The aim here is to find, among 9 crystals that contain silicon, one with an effective hole mass of 0.5 mₑ to within 0.1 mₑ. Each candidate is calculated in turn using GLLB-SC in GPAW 26.7.0. The structures used here come from a prior relaxation with PBEsol.

For reference, the following table lists the band gap of each candidate, taken from earlier calculations.

| candidate | structure | band gap (eV) |
|---|---|---|
| ZnSiP2 | I-42d | 2.20 |
| BeSiAs2 | I-42d | 1.72 |
| Si2Ge3Sn | C222 | 0.63 |
| MgSiAs2 | I-42d | 2.16 |
| Si4GeC5 | I-4 | 2.62 |
| KAlSiO4 | P6_3 | 8.65 |
| Si4SnC5 | I-4 | 2.86 |
| HfSiO4 | I4_1/amd | 8.88 |
| Cd4SiS6 | Cc | 3.01 |

The choice is guided by earlier results for crystals that contain silicon: those whose band gap is larger mostly have an effective hole mass that is larger.

The first candidate is MgSiAs2, with an effective hole mass of 0.3 mₑ.

Since the result is below the target, the next candidate should have a larger band gap. We pick Si4SnC5 (2.86 eV), which gives 0.5 mₑ.

It therefore matches the target of 0.5 mₑ, and the search is complete.